For CdTe (zinc blende), we seek the share of Cd replaced by Hg that yields a lattice parameter a of 6.499 Å to within 0.001 Å, by means of PBEsol calculations in VASP 6.6.1. The settings considered here are limited to 0, 25, 50 and 75 %.

An initial run at 75 % yields 6.512 Å. With the extreme setting yielding an excessive value in the first run, the remaining candidates all lie on a single side. The subsequent calculation at 50 % returns 6.507 Å. From a linear estimate through the last two points, the target should lie at roughly 10 %. At 0 %, the closest available setting, we obtain 6.493 Å. A linear estimate based on the last two runs places the target near 21 %. The closest setting available is 25 %, which yields 6.499 Å. The result agrees with 6.499 Å to within the tolerance, so the search ends here, after four runs in total.